Screening arsenic-doped crystals for a target change in volume per atom

To find a change in volume per atom of -1.651 % within 0.070 % among 12 arsenic-doped crystals, we calculated the candidates one at a time with optB88-vdW in CP2K.

The table below lists the distance to the site's neighbours of each candidate, as found in earlier calculations.

```
candidate    crystal structure                                                                 defect  mean distance to neighbours (Å)
Bi2Te3                    R-3m                                             As-doped, cell of 35 atoms                           2.8776
WMo3Se3S5                   Pm                                             As-doped, cell of 24 atoms                           2.5738
Pd                         fcc                                             As-doped, cell of 27 atoms                           2.7858
NbMoTeSe3                 P3m1                                             As-doped, cell of 24 atoms                           2.5847
Sn2TeS3                   P3m1                                             As-doped, cell of 24 atoms                           2.7569
WTeS                     P-3m1  As-doped, −2.25% biaxial strain in the (0001) plane, cell of 24 atoms                           2.5813
Cd2TeSe                  P-4m2    As-doped, −2.4% biaxial strain in the (001) plane, cell of 32 atoms                           2.6199
Sr2Ca2BiSbO               I4mm                                             As-doped, cell of 35 atoms                           3.3046
PbSe                 rock salt                                             As-doped, cell of 32 atoms                           3.0547
Si5Ge                     C2/m                                             As-doped, cell of 24 atoms                           2.4810
TaMoS4                   P-6m2                                             As-doped, cell of 24 atoms                           2.5738
Sb2TeSe2                   R3m                                             As-doped, cell of 35 atoms                           2.9855
```

The choice is guided by earlier results for arsenic-doped crystals, where the change in volume per atom is mostly smaller when the distance to the site's neighbours is larger.

The search begins with As-doped Sn2TeS3, at -0.714 %. Too high. We move to a larger distance to the site's neighbours and try As-doped PbSe (3.0547 Å), which gives -1.066 %. The result is above the target, so the next candidate should have a larger distance to the site's neighbours. As-doped Sr2Ca2BiSbO, with 3.3046 Å, comes out at -1.620 %. So this is the crystal we were looking for.